### Identification of a crystal of prescribed substitution energy among aluminium-doped crystals

Among 8 aluminium-doped crystals, the one with a substitution energy of 0.490 eV, within 0.080 eV, was sought. The substitution energy was calculated for one candidate at a time with PBEsol in VASP 6.6.1.

Earlier calculations have provided the change in volume per atom for each candidate. These values are given below.

| candidate | crystal structure | defect | change in volume (%) |
|---|---|---|---|
| Y2ScGaN4 | R-3m | Al-doped, cell of 32 atoms | -0.67 |
| Zn2CdS3 | P3m1 | Al-doped, cell of 24 atoms | -0.54 |
| HfB2 | P6/mmm | Al-doped, +1.6% biaxial strain in the (0001) plane, cell of 24 atoms | 1.87 |
| Si7C | R3 | Al-doped, cell of 32 atoms | 0.76 |
| Si4GeC3 | P-43m | Al-doped, cell of 32 atoms | 0.54 |
| Sc4GaN5 | R-3m | Al-doped, cell of 40 atoms | -0.48 |
| SnS2 | I-42d | Al-doped, cell of 30 atoms | -4.15 |
| TaW3Si8 | Cmmm | Al-doped, cell of 36 atoms | 0.48 |

The selection was guided by earlier results for aluminium-doped crystals, in which a larger change in volume per atom is mostly accompanied by a higher substitution energy. For Al-doped Sc4GaN5, the first candidate, the calculation gave -2.117 eV. Too low a result led to the choice of a crystal with a larger change in volume per atom, namely Al-doped Si7C (0.76 %), which yielded 0.664 eV. By a linear estimate from the two latest results, the target corresponds to a change in volume per atom of about 0.68 %. The closest remaining candidate, Al-doped Si4GeC3 at 0.54 %, yielded 0.439 eV. The search was accordingly concluded, this crystal being the one that was looked for.